### Search over biaxial strain in the (001) plane for a given volume per atom of Cd4Te3Se (P-43m)

The question addressed here is which biaxial strain in the (001) plane gives Cd4Te3Se (P-43m) a volume per atom of 33.544 Å³, to within 0.040 Å³. Runs are carried out with PET-MAD-S 1.6 in UPET. Only the settings -1.6, -0.8, 0, +0.8 and +1.6 % are available for these runs.

Run one is made at 0 % and gives 33.615 Å³.

The value so far is too high. Since stretching a crystal usually gives it more volume, the next setting lies on the side this indicates, and -0.8 % gives 33.439 Å³. No setting meets the tolerance. The target of 33.544 Å³ lies between the results for the neighbouring settings -0.8 % and 0 %, but neither is close enough. The nearer is 0 %, at 33.615 Å³. A straight line between the two results reaches the target at about -0.32 %.